## Target density for CdAuP3 (C2/m): search over biaxial strain in the (010) plane

The biaxial strain in the (010) plane is sought at which CdAuP3 (C2/m) has a density of 6.812 g/cm³, to within 0.020 g/cm³. The density is calculated with PBEsol using VASP. Runs can be performed at -3, -2, -1 and 0 %, and at no other setting.

At 0 %, the first run yields 6.756 g/cm³. It is known that stretching a crystal usually lowers its density. As the value was too low, the search moved to -2 %, and the result was 6.932 g/cm³. The linear estimate from the last two runs is about -0.6 %. The run is made at -1 %, the nearest available setting, and gives 6.845 g/cm³. Neither -1 % nor 0 % gives a result within the tolerance of the target value, although the target of 6.812 g/cm³ lies between their results and no setting lies between them. The best available result is 6.845 g/cm³, at -1 %. By linear interpolation, the target would be reached near -0.6 %.